# Finding the share of S replaced by Se that gives TaMo2SnS8 (P-6m2) the wanted lattice parameter c

I want to know at which share of S replaced by Se the lattice parameter c of TaMo2SnS8 (P-6m2) comes to 24.749 Å, within 0.010 Å. To find out, I run PBE+D3(BJ) calculations in GPAW 26.7.0. The settings at which I am able to carry out runs are 0, 37.5, 50, 75 and 100 %.

I start with a run at 0 % and obtain 23.874 Å. The first run sat at one end of the available settings and fell short. That leaves me settings on one side only. The next is 50 %, and it gives 24.787 Å. The target lies between the results at 0 % and 50 %, so I try 37.5 %, which lies between them. It gives 24.754 Å. The result is close enough to the target, so I end the search after three runs. To hit 24.749 Å exactly, interpolation between the runs points to about 37.3 %.